A search among crystals of space group R3 for a chosen elastic constant C12

We look among 15 crystals of space group R3 for one with an elastic constant C12 of 38 GPa, within 5 GPa. The elastic constant C12 is calculated with PBE in the unnamed plane-wave code, one candidate after another.

We begin from the formation energy of the candidates, taken from earlier calculations and given in the table that follows.

| candidate | formation energy (eV/atom) |
|---|---|
| AlGa5As6 | -0.363 |
| LaGaB2O6 | -2.536 |
| Ag3SI | -0.132 |
| LuScAlBiO6 | -2.679 |
| HfCd2SnO6 | -1.924 |
| Al3GaSe6 | -0.683 |
| YScAlBiO6 | -2.678 |
| LaAl3O6 | -2.987 |
| ZnCdGe2O6 | -1.459 |
| LuSc2AlO6 | -3.306 |
| Hf3Ge3N8 | -0.597 |
| Ti2AlCuO6 | -2.537 |
| ScGa3O6 | -2.200 |
| Lu2AlGaO6 | -2.897 |
| Mg2HfSiO6 | -2.851 |

Earlier results for crystals of space group R3 show that those with a higher formation energy mostly have a lower elastic constant C12. We use this to guide the choice among the candidates.

For Al3GaSe6, the first candidate, the calculation yields 55 GPa. This is too high, so the next candidate should have a higher formation energy. We take AlGa5As6, with a formation energy of -0.363 eV/atom, and obtain 39 GPa. This is close enough to the target of 38 GPa, so this is the crystal we set out to find.